The task is to find the thickness of a film with (001) faces at which Ti2O3 (Pnma) has a mean nearest-neighbour distance of 2.000 Å, to within 0.005 Å. The answer is sought through PBE calculations in Quantum ESPRESSO. Only the settings 4.1, 8.2, 12.3 and 16.4 Å may be used for the runs.

The search begins at 4.1 Å, which gives 1.895 Å. The search began at the end of the range. That first value was too low. So the remaining settings all lie on one side. Next comes 8.2 Å, which gives 1.953 Å. The previous step moved towards the target without reaching it. Continuing to 16.4 Å yields 2.013 Å. The target lies between the results at 8.2 Å and 16.4 Å, so the next run is at 12.3 Å, between them. It gives 2.000 Å. That result lies within the tolerance, and the search is complete.